We're searching for the pressure that gives TiSnPb2O6 (P4mm) a minimum direct gap of 2.06 eV, plus or minus 0.02 eV, by running LDA in SIESTA 5.4.2 at several settings. The set of possible runs is limited to 0, 3, 6 and 12 GPa.

So first we try 0 GPa. That gives 2.10 eV. So the opening run was at the edge of the range, and it gave too high a value. There is no room to go further out, which means every remaining candidate is on one side. We take 6 GPa next and get 1.93 eV. Somewhere between 0 GPa and 6 GPa the target must be reached, so we try 3 GPa next and get 1.99 eV. Between 0 GPa and 3 GPa there is no other setting to try, and the target of 2.06 eV lies between their results. Neither is within the tolerance. The best we have is 0 GPa, with 2.10 eV. A straight-line interpolation suggests the target would sit near 1.1 GPa.